**Tuning the mean nearest-neighbour distance of ZrN (rock salt) by varying the pressure**

We sought the pressure at which the mean nearest-neighbour distance of ZrN (rock salt) reaches 2.263 Å, within 0.001 Å. The mean nearest-neighbour distance was calculated with PBEsol in VASP. Only 0, 2, 4, 6 and 8 GPa are available as settings for the runs.

A first calculation at 4 GPa yields 2.266 Å. It is known that pressure usually brings the atoms closer together. The result so far was too high, so the next setting was 6 GPa. This gave 2.261 Å. No setting met the tolerance. The target of 2.263 Å lies between the results for 4 GPa and 6 GPa, which are neighbouring settings, but neither result is close enough. The closest is 6 GPa, with 2.261 Å. A straight line between the two results reaches the target at about 5.2 GPa.